This section looks among 9 films that contain vanadium for one whose surface energy lies within 0.07 J/m² of 0.59 J/m². Each candidate was calculated in turn with r2SCAN+D3(BJ)-ATM in the unnamed plane-wave code.

The mean nearest-neighbour distance of each candidate is known from earlier calculations and is listed in the following table.

```
candidate    crystal structure    film  mean nearest-neighbour distance (Å)
V5S4(101)                 I4/m  11.8 Å                                2.309
VGe2(11-20)             P6_222   8.7 Å                                2.524
VO2(110)              P4_2/mnm   9.6 Å                                1.845
BiVO4(101)              I4_1/a  14.0 Å                                1.798
NbVO5(010)                  Cm   7.4 Å                                1.727
ScVO4(001)              I4_1/a  10.6 Å                                1.784
VB2(10-11)              P6/mmm  15.6 Å                                1.885
V8Au(101)               I4/mmm  11.6 Å                                2.456
Mg4VO5(001)               I4/m   6.4 Å                                2.084
```

The choice was guided by earlier results for films that contain vanadium, in which a larger mean nearest-neighbour distance mostly came with a higher surface energy.

A first calculation for ScVO4(001) gave 0.86 J/m². The value was too high. NbVO5(010) has a smaller mean nearest-neighbour distance (1.727 Å) and gave 0.61 J/m². That places the crystal within the tolerance, and the search among the candidates ended there.